**Search over thickness of a film with (001) faces for a target mean nearest-neighbour distance of Ni (fcc)**

The aim was to find the thickness of a film with (001) faces at which the mean nearest-neighbour distance of Ni (fcc) reached 2.4713 Å, within 0.0008 Å. Each run was a SevenNet-l3i5 calculation in SevenNet. The calculations could be set up only at the following settings: 3.5, 5.2, 6.9 and 8.7 Å.

A first run was made at 3.5 Å, giving 2.4374 Å. The value from the first run, made at the edge of the available settings, was too low. This left settings on one side only. 5.2 Å came next and gave 2.4429 Å. The step had been in the right direction but too short. A run at 8.7 Å, further along, gave 2.4713 Å. Since this lay within the tolerance, the search was complete.